**On the pressure required for a chosen density in Ti3Bi4O12 (C2/m)**

Using UPET at the PET-MAD-S 1.6 level, we search for the pressure at which Ti3Bi4O12 (C2/m) attains a density of 8.744 g/cm³, to within 0.040 g/cm³. No settings other than 0, 4, 8 and 12 GPa were included in the calculations.

An initial run at 0 GPa yields 7.918 g/cm³.

The present value is too low. Because pressure raises the density, the appropriate next setting is 4 GPa, and this yields 8.290 g/cm³.

The last two runs, joined by a straight line, indicate a setting of about 8.9 GPa. The nearest available choice is 8 GPa, returning 8.526 g/cm³.

A linear estimate based on the last two runs places the target near 11.7 GPa. The closest setting available is 12 GPa, which yields 8.743 g/cm³.

At 12 GPa, the value of 8.743 g/cm³ lies within tolerance, concluding the search after four runs.

A chronological summary of all runs discussed above is provided in the table that follows.

| pressure (GPa) | density (g/cm³) |
|---|---|
| 0 | 7.918 |
| 4 | 8.290 |
| 8 | 8.526 |
| 12 | 8.743 |